Problem: at which biaxial strain in the (0001) plane does the volume per atom of MgZn3O4 (P3m1) reach 11.419 Å³, within 0.020 Å³? Calculations with PBEsol in VASP answer this. Results can be obtained for -3.6, -2.4, -1.2 and 0 %, and for no other settings.

The first run, at 0 %, gives 11.861 Å³. Known from physics: stretching a crystal usually gives it more volume. With the current value too high, the search moves to −2.4 % and obtains 11.572 Å³.

The straight line through the last two points meets the target near −3.7 %. Next, then, is −3.6 %, with 11.413 Å³. Here the result meets the target of 11.419 Å³ within the tolerance, and the search is finished.